Problem: at which share of Rh replaced by Al does the longitudinal speed of sound of ScRh3 (Cu3Au type) reach 5.386 km/s, to within 0.090 km/s? We answer this with PET-OMAD-S calculations in UPET. Keep in mind that calculations are available only at 0, 33.3, 83.3 and 100 %, so the answer has to be one of these settings.

We start at 100 % and obtain 7.310 km/s. Result of the first run, at an extreme setting: too high. Settings on one side are therefore excluded, and 33.3 % is run next. It gives 5.836 km/s. Drawing a straight line through the last two results, we expect the target at about 13 %. The nearest setting we can use is 0 %, and it gives 5.433 km/s. The target is met within the tolerance, and the search is complete.

The following table gathers every run from the steps above, in the order they were made.

| share replaced (%) | longitudinal speed of sound (km/s) |
|---|---|
| 100 | 7.310 |
| 33.3 | 5.836 |
| 0 | 5.433 |